Calculations at the PET-OMat-S level in UPET 0.3.1 are used here to find at which thickness of a film with (11-20) faces the mean nearest-neighbour distance of Sc2V (P-6m2) equals 2.788 Å, within 0.002 Å. Runs are possible only at the following settings: 4.7, 7, 9.4 and 11.7 Å.

Starting at 7 Å, the calculation gives 2.773 Å.

As the value is below the target and the direction is not yet known, a run at 4.7 Å follows. The result is 2.703 Å.

That step went the wrong way, so the next run is at 9.4 Å, on the other side. It gives 2.782 Å.

Not far enough yet. Continuing in the same direction to 11.7 Å gives 2.787 Å.

With 2.787 Å at 11.7 Å, the target of 2.788 Å is met after four runs.